At what biaxial strain in the (100) plane does the mean nearest-neighbour distance of Al2Cu2TeS3 (C2) reach 2.3019 Å, within 0.0007 Å? We answer this with LDA calculations in SIESTA 5.4.2. Keep the available settings in mind. They are 0, +0.75, +1.5 and +2.25 %, and nothing in between.

At 0 %, the first run gives 2.2978 Å.

The last value was too low. Since stretching a crystal usually moves its atoms apart, the right move is toward +0.75 %. The result there is 2.3021 Å. That is within the tolerance, so the search stops here.